The task is to find, among 11 crystals that contain magnesium, one whose net spin moment per atom is 1.159 μB to within 0.040 μB. Each candidate is calculated in turn with PBEsol in VASP.

We start from known values. The density of states near the Fermi level of each candidate has been calculated before, and the table shows the results.

| candidate | DOS within 0.2 eV of the Fermi level (states/eV per atom) |
|---|---|
| MgMnSb2 (P4/nmm) | 0.5 |
| MgCuO2 (Pmc2_1) | 0.6 |
| GdMgIr4 (F-43m) | 0.9 |
| MgCdCu2O4 (P3m1) | 0.5 |
| MgCo4O5 (I-4m2) | 0.9 |
| MgCo3O4 (C2/m) | 0.8 |
| MgZn2CuO4 (P3m1) | 0.4 |
| MgVPBr (Pmm2) | 0.7 |
| MgZn2CuO4 (Pm) | 0.4 |
| MgCo3C (Pm-3m) | 0.7 |
| Mg2Co3O5 (I-4m2) | 0.6 |

We can be guided by a trend seen before in crystals that contain magnesium: those with a higher density of states near the Fermi level mostly have a larger net spin moment per atom. For the first candidate, MgCuO2, we obtain a net spin moment per atom of 0.250 μB. We are below the target, so we move to GdMgIr4, with a higher density of states near the Fermi level of 0.9 states/eV per atom. Its result is 1.153 μB. The result fits the target of 1.159 μB, so this is the crystal we wanted. In all, the search took two runs.